The task is to find out at which strain along [0001] under uniaxial stress the volume per atom of Ga2O3 (R-3c) equals 10.096 Å³, within 0.010 Å³, using calculations with MACE-MPA-0 in MACE 0.3.16. One practical point before we go on: calculations can be done only at -1.2, 0, +1.2 and +2.4 %.

At 0 %, the first calculation gives 9.960 Å³. Our result is too low, so we need to move the setting. We know that stretching a crystal usually gives it more volume. That points us to +1.2 %, which gives 10.026 Å³. A straight line through the last two runs reaches the target at about +2.5 %. The nearest setting available is +2.4 %, and it gives 10.093 Å³. That is close enough to the target of 10.096 Å³, so the search stops here after three runs.